For Ga2AsP (P3m1), we search for the biaxial strain in the (0001) plane that gives a minimum direct gap of 0.905 eV within 0.040 eV. The calculations use GLLB-SC in GPAW. A relaxation with r2SCAN provides the crystal structures used here. Only the settings 0, +1.5, +3 and +4.5 % are open to calculation.

The search begins at 0 %, where the result is 1.745 eV. A first result above the target at the outermost setting leaves only one direction open. The search therefore turns to +3 % and finds 1.188 eV. A linear estimate from the last two runs places the target near +4.5 %. We run at +4.5 %, the closest setting available, and obtain 0.885 eV. The result of 0.885 eV at +4.5 % satisfies the target, and we end the search after three runs.